The aim is to identify, among 10 crystals of space group I-4m2 that contain tellurium, one with an elastic constant C11 of 53.75 GPa (within 1.00 GPa), calculating candidates one after another with SevenNet-l3i5 in SevenNet 0.13.0. Earlier calculations provide the mean nearest-neighbour distance of each candidate, as given in the table below.

| candidate | mean nearest-neighbour distance (Å) |
|---|---|
| CdHg2Te2Se | 2.809 |
| CdHg4Te5 | 2.880 |
| Zn5Te4Se | 2.627 |
| MgHg2Te2Se | 2.785 |
| MgHg2Te3 | 2.856 |
| Zn3Te2S | 2.544 |
| ZnCd2Te3 | 2.783 |
| Hg5Te4Se | 2.840 |
| Be4HgTe5 | 2.505 |
| BeHg2Te2Se | 2.613 |

For crystals of space group I-4m2 that contain tellurium, earlier results indicate that the elastic constant C11 is mostly lower where the mean nearest-neighbour distance is larger. This relation was used to choose candidates.

For Hg5Te4Se, the first candidate, the result is 56.52 GPa.

The value lies above the target. The search therefore moves to CdHg4Te5, whose mean nearest-neighbour distance of 2.880 Å is larger, and obtains 53.68 GPa.

The search thus ends with this crystal, which meets the target within the tolerance.